We search among 11 films with (101) faces for a crystal with a work function of 4.86 eV, within 0.04 eV. We calculate the work function for one candidate at a time with PBEsol in GPAW. The table below gives the mean nearest-neighbour distance of every candidate from earlier calculations.

```
candidate,crystal structure,film,mean nearest-neighbour distance (Å)
Al4CuRu(101),P4/mmm,13.4 Å,2.47
Zr2Ir(101),I4/mcm,8.5 Å,2.65
BaCo2As2(101),I4/mmm,11.1 Å,2.45
BaCu2SbAs(101),–,"8 Å, Sb at the surface",2.61
SrNi2Ge2(101),I4/mmm,7.7 Å,2.42
In(101),I4/mmm,10.8 Å,3.21
SrNi2As2(101),–,"8 Å, As at the surface",2.43
YTi2S4I(101),P4/mmm,8.3 Å,2.41
Al3Ru2(101),I4/mmm,12.0 Å,2.51
FeGe2(101),I4/mcm,7.5 Å,2.42
NiRuSi4(101),P4/mmm,6.3 Å,2.31
```

The choice of candidates follows a trend seen in earlier results for films with (101) faces. In these, a larger mean nearest-neighbour distance usually comes with a smaller work function.

The first candidate is FeGe2(101), whose work function comes out at 4.50 eV. A smaller mean nearest-neighbour distance should raise the result, so we calculate NiRuSi4(101), with 2.31 Å, and find 5.06 eV. A linear estimate from the last two results places the target near a mean nearest-neighbour distance of 2.35 Å. The nearest remaining candidate, YTi2S4I(101) with 2.41 Å, yields 4.85 eV. The calculation for YTi2S4I(101) gives 4.85 eV and thus meets the target.